The task is to pick out, from 9 crystals that contain niobium, one that has a static permittivity of 20.90 within 1.00. We calculate the static permittivity for a single candidate at a time with r2SCAN+D3(BJ), run in the unnamed code. The minimum direct gap of each candidate is already known from earlier calculations, and the table below lists it.

| candidate | structure | minimum direct gap (eV) |
|---|---|---|
| NaNbO3 | R-3 | 4.60 |
| TaNbIn2O8 | P2 | 4.12 |
| ScNbO4 | P2/c | 4.08 |
| Ba2LaNbO6 | C2/m | 3.74 |
| LuNbO4 | I4_1/a | 4.30 |
| NbBO4 | I4_1/amd | 3.17 |
| KNbO3 | R3m | 3.56 |
| KNbO3 | R-3 | 4.52 |
| LiNbO3 | R-3 | 4.42 |

For crystals that contain niobium, earlier results suggest that a larger minimum direct gap usually goes together with a lower static permittivity. This gives us a useful hint about which candidate to try next.

Our first choice is ScNbO4. Its static permittivity turns out to be 24.67. This is too high, so we next try a crystal with a larger minimum direct gap: LuNbO4, whose minimum direct gap is 4.30 eV. It gives 20.97. This result, 20.97 for LuNbO4, is close enough to 20.90, so the search is complete after two runs.